Among 12 crystals of space group Immm, which one has a formation energy of -2.361 eV/atom? The tolerance is 0.100 eV/atom. Candidates are calculated one after another with PBEsol in VASP. The table below lists the mean atomic mass of each candidate, which is already known.

| candidate | mean atomic mass (u) |
|---|---|
| Ta2CrC3 | 75 |
| AlCoCu2 | 53 |
| MnFeNi5Pt | 75 |
| Ta3NbAl4O16 | 42 |
| Li2AgCl3 | 38 |
| Ge3TeSe2 | 84 |
| In3Cu | 102 |
| Mg5Zn2O7 | 26 |
| PtGe2Se3 | 96 |
| Mg5Zn2S7 | 34 |
| SnPb2Se2S | 121 |
| Ti2TaNbO8 | 41 |

Among crystals of space group Immm, a higher mean atomic mass mostly goes with a higher formation energy. The search uses this rule to choose the next candidate.

Candidate one is AlCoCu2. Its calculated formation energy is -0.137 eV/atom. Too high, so we move to a lower mean atomic mass. The candidate is Mg5Zn2O7, at 26 u. The calculation yields -2.417 eV/atom. This crystal meets the requirement. The search ends after two runs.